## Finding the share of N replaced by P at which BN (wurtzite) reaches a set volume per atom

For BN (wurtzite), find the share of N replaced by P at which the volume per atom comes to 11.7 Å³ within 0.2 Å³. Each run is a calculation with GFN1-xTB in tblite 0.8.0. Results can be obtained for 0, 12.5, 50, 87.5 and 100 %, and for no other settings.

At 12.5 %, the first run gives 6.6 Å³. Too low so far. A second run at 87.5 %, needed to see the direction, gives 11.1 Å³.

Next comes 100 %, the available setting nearest to 98 %, where a straight line through the last two runs reaches the target. It gives 12.0 Å³. The target of 11.7 Å³ lies between the results for 87.5 % and 100 %, which are neighbouring settings, but neither result is within the tolerance. The closest is 100 %, with 12.0 Å³. A straight line between the two results reaches the target at about 96 %.